Target density for Bi (Cmce) and the biaxial strain in the (100) plane that yields it

Target: a density of 10.67 g/cm³ for Bi (Cmce), within 0.01 g/cm³. The biaxial strain in the (100) plane is varied. Runs use PET-OMat-S in UPET 0.3.1. Runs are available only at -1.5, -0.75, 0, +0.75 and +1.5 %.

The search starts at 0 %. The result is 10.72 g/cm³. The value so far is too high. Since stretching a crystal usually lowers its density, the next setting is +1.5 %. It gives 10.60 g/cm³. A linear estimate from the last two runs puts the target at about +0.63 %. The next run is at +0.75 %, the nearest setting. Result: 10.66 g/cm³. This meets the target of 10.67 g/cm³. No further runs.